Finding the share of P replaced by As that gives AlP (zinc blende) a chosen volume per atom

The volume per atom of AlP (zinc blende) is to be brought to 20.96 Å³, within 0.10 Å³, by choosing the share of P replaced by As. PBEsol calculations in the unnamed code are used. Runs can be made at 0, 25, 50, 75 and 100 % only.

A first calculation at 50 % yields 21.61 Å³. The value is too high. With only one run, the direction is unclear. A run at 100 % gives 22.84 Å³. A linear estimate from the last two runs puts the target near 24 %. The closest setting is 25 %, which gives 21.03 Å³. This is close enough to the target. The search took three runs in all.

The runs are collected in the table below. They are listed in the order in which they were carried out.

```
share replaced (%)  volume per atom (Å³)
50                                 21.61
100                                22.84
25                                 21.03
```